Which of 11 crystals that contain sulfur has an elastic constant C12 of 38.5 GPa, within 1.0 GPa? We calculate the elastic constant C12 for one candidate at a time with PBE in VASP.

For each candidate, the volume per atom is available from previous calculations and is listed below.

| candidate | structure | volume per atom (Å³) |
|---|---|---|
| Zn2CdHgS4 | P3m1 | 23.252 |
| Mg4CdS5 | R3m | 23.646 |
| Li3NbS4 | P-43m | 28.225 |
| Cd2TeS | R3m | 30.950 |
| K4SnS4 | P-43m | 31.637 |
| CdPb3S4 | R-3m | 25.401 |
| SnPbTeS | R3m | 30.012 |
| Cu4SO | P-43m | 16.439 |
| ZnHgTeS | P-4m2 | 28.007 |
| NaInS | P4/mmm | 27.939 |
| ZnCdSeS | P3m1 | 24.780 |

Among crystals that contain sulfur, a larger volume per atom has mostly gone together with a lower elastic constant C12 in earlier results. This helps us decide which candidate to try. For the first candidate, SnPbTeS, the calculation gives 27.5 GPa. Since this falls short, the next candidate should have a smaller volume per atom. We take NaInS, with 27.939 Å³, and get 19.1 GPa. For NaInS the result moved the wrong way, against the rule of thumb, which shows that the volume per atom does not settle everything. The search continues. To bring the result up, we choose Mg4CdS5, whose volume per atom is smaller at 23.646 Å³. The calculation gives 42.2 GPa. A straight line through the last two results puts the target at a volume per atom of about 24.334 Å³. Of the candidates left, ZnCdSeS comes nearest (24.780 Å³), and it gives 39.1 GPa. This crystal meets the target of 38.5 GPa within the tolerance, which ends the search after four runs.